Which biaxial strain in the (11-20) plane brings the density of BaSi2 (CdI2 type) to 4.383 g/cm³ within 0.009 g/cm³? Runs with PBEsol in VASP 6.6.1 answer this. Calculations exist for -1.5, -0.75, 0, +0.75 and +1.5 % and for no other settings.

The first run, at +1.5 %, gives 4.288 g/cm³.

The current value is too low, and stretching a crystal usually lowers its density. We therefore try +0.75 % and get 4.335 g/cm³.

A straight line through the last two points gives about -0.02 %. The nearest available setting is 0 %. It yields 4.383 g/cm³.

This is within the tolerance, so the search ends.